Using PET-MAD-S 1.6 in UPET, I searched for the biaxial strain in the (100) plane that gives Zr3HfC2N2 (Cm) a strain normal to the plane of 0.43 %, within 0.09 %. I can give results for -1.5, -0.75, +0.75 and +1.5 % only, since these are the settings at which runs are possible.

I start at +0.75 %, which gives −0.48 %.

Because a crystal that is stretched in a plane usually gets thinner across it and the current value is too low, the next setting to try is −1.5 %. It gives 0.94 %.

A linear estimate from the last two runs puts the target near −0.69 %, so I run at −0.75 %, the closest available setting. It gives 0.48 %.

This falls within the tolerance, so I ended the search.